### Which strain along [100] under uniaxial stress brings KLaTi2O6 (P4/mmm) to the wanted band gap?

We calculate the band gap of KLaTi2O6 (P4/mmm) with LDA in GPAW at several values of the strain along [100] under uniaxial stress, and stop when it reaches 1.724 eV within 0.007 eV. At present the workflow accepts just the settings -3, -1.5, 0, +1.5 and +3 %.

At -3 %, the first calculation yields 1.869 eV. At the outermost setting the first run gives a value that is too high. The remaining candidates all lie on one side, and the next run, with 0 %, gives 1.866 eV.

We move in the right direction but fall short, so the next run is at +3 %, further on. It yields 1.723 eV. This is within the tolerance, so the search ends.